The task: among 12 crystals of three elements, find one with an effective hole mass of 3.44 mₑ, within 0.07 mₑ. Each candidate is calculated in turn with BLYP in SIESTA. Before these calculations, the crystal structures had been relaxed with another method, PBEsol.

Below is the minimum direct gap of each candidate, taken from earlier calculations.

<table>
<tr><th>candidate</th><th>structure</th><th>minimum direct gap (eV)</th></tr>
<tr><td>SiSn3O8</td><td>Pmmm</td><td>1.0</td></tr>
<tr><td>GaAlSb2</td><td>P-4m2</td><td>0.5</td></tr>
<tr><td>ScTaO4</td><td>P-4m2</td><td>2.9</td></tr>
<tr><td>ZrSiC2</td><td>P6_3mc</td><td>1.0</td></tr>
<tr><td>NaGaSe2</td><td>I4/mcm</td><td>1.7</td></tr>
<tr><td>Mg2SiO4</td><td>P-3m1</td><td>4.9</td></tr>
<tr><td>MgGeO3</td><td>R-3</td><td>4.1</td></tr>
<tr><td>HfSn3O8</td><td>Pmmm</td><td>1.4</td></tr>
<tr><td>Hf3TiO8</td><td>Pmm2</td><td>2.9</td></tr>
<tr><td>GaAlN2</td><td>P-4m2</td><td>3.2</td></tr>
<tr><td>GaAlP2</td><td>P-4m2</td><td>1.9</td></tr>
<tr><td>MgPb6Se7</td><td>R-3m</td><td>0.5</td></tr>
</table>

Among crystals of three elements, a larger minimum direct gap mostly goes with a larger effective hole mass. Earlier results show this. We use it to pick the next candidate.

Candidate one is MgPb6Se7. Its calculated effective hole mass is 0.13 mₑ.

That is too low. So a crystal with a larger minimum direct gap comes next: MgGeO3, whose minimum direct gap is 4.1 eV. It gives 1.97 mₑ.

This falls short. A larger minimum direct gap should help, so Mg2SiO4 is tried. Its minimum direct gap is 4.9 eV, its result 3.44 mₑ.

Close enough. This is the crystal with a result near 3.44 mₑ, and no more candidates are needed.